### Worked exercise: finding the share of Cl replaced by Br that gives TiCdCl6 (single layer) a chosen mean nearest-neighbour distance

Exercise: find the share of Cl replaced by Br for which the mean nearest-neighbour distance of TiCdCl6 (single layer) equals 2.4390 Å to within 0.0080 Å. We use PBEsol, as implemented in Quantum ESPRESSO 7.5. The allowed settings are 0, 16.7, 50, 83.3 and 100 %, and no others.

At 100 %, the calculation gives 2.5366 Å.
The first setting lies at the end of the range. Its value is too high. So the search continues on the one side that is left, with 83.3 %. This gives 2.4844 Å.
The value moved toward the target without reaching it. So we go further, to 16.7 %. The result is 2.3919 Å.
We draw a straight line through the last two results. It meets the target near 51 %. We run at 50 %, the closest setting, and get 2.4369 Å.
The value matches the target within the tolerance. The search is complete after four runs.

The next table summarizes the runs described so far. They are listed in the order in which they were carried out.

```
share replaced (%)  mean nearest-neighbour distance (Å)
100                                              2.5366
83.3                                             2.4844
16.7                                             2.3919
50                                               2.4369
```